The question addressed here is which biaxial strain in the (0001) plane brings the mean nearest-neighbour distance of Co6Cu (R-3m) to 2.4674 Å, to within 0.0006 Å, and it is answered by a series of CHGNet 0.3.0 calculations with the chgnet package. Runs are available at -2, -1, 0, +1 and +2 % and at no other setting.

We begin at +2 %, where the calculation yields 2.4733 Å. As the current result is too high and stretching a crystal usually moves its atoms apart, the search continues on the side this indicates, with +1 %. That run gives 2.4694 Å.

Moving on in the same direction, as the last step did not go far enough, we calculate at 0 % and obtain 2.4662 Å. No available setting meets the tolerance. The target of 2.4674 Å lies between the results for the neighbouring settings 0 % and +1 %, but neither comes close enough. The closer of the two is 0 %, with 2.4662 Å, and a straight line between the two results reaches the target at about +0.4 %.